We look for a band gap of 1.7 eV, within 0.1 eV, among 10 crystals that contain magnesium. Each candidate is calculated in turn with PBE in GPAW 26.7.0. The crystal structures were relaxed beforehand with r2SCAN, a different method from the one used for these values. The table below gives the known mean atomic mass of each candidate.

| candidate | structure | mean atomic mass (u) |
|---|---|---|
| MgHgSe2 | P3m1 | 95.7 |
| MgPbS2 | Pmmn | 73.9 |
| MgZr2ZnO6 | Cm | 36.8 |
| MgCd3O4 | Pm-3m | 53.2 |
| MgZn | Pmma | 44.8 |
| Mg3ZnSe4 | Cm | 56.8 |
| MgBeCd2S4 | P3m1 | 48.3 |
| LaMgAlO4 | I4mm | 36.3 |
| Mg2ZnCdS4 | C2/m | 44.3 |
| MgZn2Se3 | Imm2 | 65.3 |

For crystals that contain magnesium, earlier results suggest that mean atomic mass and band gap move in opposite directions: a higher mean atomic mass usually means a smaller band gap. This is how the candidates are chosen. For MgPbS2, the first candidate, the result is 1.2 eV. Since the value lies below the target, we take MgZn2Se3, whose mean atomic mass is lower at 65.3 u. Its result is 1.7 eV. Since this lies within the tolerance, the search ends with this crystal.